Picking one of the crystals that contain boron by its density of states near the Fermi level

Among 10 crystals that contain boron, one with a density of states near the Fermi level of 0.09 states/eV per atom is wanted. Results within 0.02 states/eV per atom count as a match. The density of states near the Fermi level comes from PBE calculations in PySCF, done for one candidate after another. A relaxation with PBEsol was done first. The calculations here use the resulting structures.

The mean atomic mass is already known for every candidate. It is listed in the table below.

```
candidate	mean atomic mass (u)
LaIr3B2 (P6/mmm)	122.9
LuRuB (P-62m)	95.6
In2B2SbP3 (Fmm2)	58.2
BSbN2 (P3m1)	40.1
GdCo3B2 (P6/mmm)	59.3
WB4 (Immm)	45.4
LaB6 (Pm-3m)	29.1
ZnSiB2C (Pmn2_1)	25.4
InB3AsN3 (P3m1)	33.0
AlInB2Sb4 (Cm)	81.3
```

Among crystals that contain boron, a higher mean atomic mass mostly goes with a higher density of states near the Fermi level. This is known from earlier results. It helps us choose the next candidate. For the first run, I chose LaIr3B2. Its calculated density of states near the Fermi level is 0.39 states/eV per atom. Since the value is too high, the search moves to a lower mean atomic mass. The next candidate is AlInB2Sb4, with 81.3 u. It gives 0.12 states/eV per atom. The last result is above the target. So I looked for a lower mean atomic mass. GdCo3B2 has a mean atomic mass of 59.3 u and gives 0.56 states/eV per atom. Against the rule of thumb, GdCo3B2 moved the result away from the target. This shows that the mean atomic mass is not all that counts. The search is not finished yet. Since the value is too high, the search moves to a lower mean atomic mass. The next candidate is ZnSiB2C, with 25.4 u. It gives 0.11 states/eV per atom. The target of 0.09 states/eV per atom is met within the tolerance. The search over crystals took four runs.